**Screening crystals that contain titanium by density**

Using PET-MAD-S 1.6 in UPET 0.3.1, we calculate the density of 14 crystals that contain titanium one at a time until one lies within 0.200 g/cm³ of 8.185 g/cm³. Below, the candidates are listed with their known mean atomic mass.

```
candidate           mean atomic mass (u)
TiPt3Si4 (Pm)                         93
Ba2ZrTiO6 (P4/mmm)                    51
Zr2HfTiN4 (Cmme)                      58
Li2TiF6 (P4_2/mnm)                    20
HfTiBN (R3m)                          63
TiAlWC (P-3m1)                        68
ZrTiSi4 (Pmmn)                        42
HfTiAg (I4mm)                        111
HfTi2C3 (C2/m)                        52
Sr2HfTiO6 (Fm-3m)                     50
ZrHf2TiN4 (Pmm2)                      69
TiAl2Ni (Pmc2_1)                      40
HfTi4CN4 (Imm2)                       44
TiPd (Pmma)                           77
```

Within crystals that contain titanium, earlier results show that the density is mostly higher when the mean atomic mass is higher. Candidates are chosen with this in mind. We start with Li2TiF6 and obtain a density of 3.081 g/cm³. The value is too low. TiPd, with a higher mean atomic mass of 77 u, comes next and gives 8.294 g/cm³. The result matches the target of 8.185 g/cm³, so this is the crystal sought. The search ends after two runs.